The task is to tune the pressure for HfTaNb2N4 (P2/m) until its mean nearest-neighbour distance is 2.1862 Å, give or take 0.0010 Å. Each run is a PBEsol calculation in SIESTA 5.4.2. Runs are possible only at 0, 2.5, 5, 7.5 and 10 GPa.

The search begins at 0 GPa, where the value is 2.1921 Å. So far the value is too high. Physics helps here: pressure usually brings the atoms closer together. The next run therefore uses 5 GPa and gives 2.1820 Å. The last two runs define a straight line. It meets the target at roughly 2.9 GPa. At 2.5 GPa, the nearest setting, we get 2.1867 Å. The result lies within the tolerance, so the search is over.